The aim is to find the strain along [1-100] under uniaxial stress at which TaSiC2 (P6_3mc) reaches a volume per atom of 12.67 Å³, to within 0.01 Å³. We use MACE-MPA-0 calculations, run in MACE. Calculations are only available at the following settings: 0, +1.5, +3 and +4.5 %.

The starting point is 0 %, with a result of 12.47 Å³. With the value too low at this point, the physics helps: stretching a crystal usually gives it more volume. Following that, the next setting is +1.5 %, which gave 12.54 Å³. From a straight line through the two latest points, the target should lie near +4.3 %. At +4.5 %, the nearest available setting, we get 12.67 Å³. That falls within the tolerance, which finishes the search after three runs.